For Sr2TiO4 (I4/mmm), the pressure is varied until the change in volume per atom comes to -3.26 %, within 0.20 %. The calculations use CHGNet 0.3.0 in the chgnet package. The available settings are 2, 4, 6 and 8 GPa, and runs at any other setting are not possible.

The first run, at 8 GPa, gives -5.69 %. Because the first run sat at the edge of the range and its value was too low, the search can only move in one direction. 4 GPa is next and yields -3.15 %. This is within the tolerance, and the search ends after two runs. An interpolation between the runs gives about 4.17 GPa for exactly -3.26 %.